### Finding the right share of Cl replaced by Br for a chosen mean nearest-neighbour distance in LiCl (rock salt)

At which share of Cl replaced by Br does the mean nearest-neighbour distance of LiCl (rock salt) reach 2.741 Å, within 0.009 Å? Calculations with r2SCAN in GPAW 26.7.0 can answer this. Runs were possible at a fixed set of settings only. These were 0, 25, 50, 75 and 100 %.

The first run is at 75 %. It gives 2.705 Å. The result is below the target. We need a second point to learn the direction. At 25 %, we get 2.611 Å. Draw a straight line through the last two points. It reaches the target near 94 %. At 100 %, the nearest option, the result is 2.747 Å. This is close enough to the target of 2.741 Å. The search stops after three runs.

For reference, the table shows each run from the search above, in the order they were made.

```json
[
  {"share replaced (%)": 75, "mean nearest-neighbour distance (Å)": 2.705},
  {"share replaced (%)": 25, "mean nearest-neighbour distance (Å)": 2.611},
  {"share replaced (%)": 100, "mean nearest-neighbour distance (Å)": 2.747}
]
```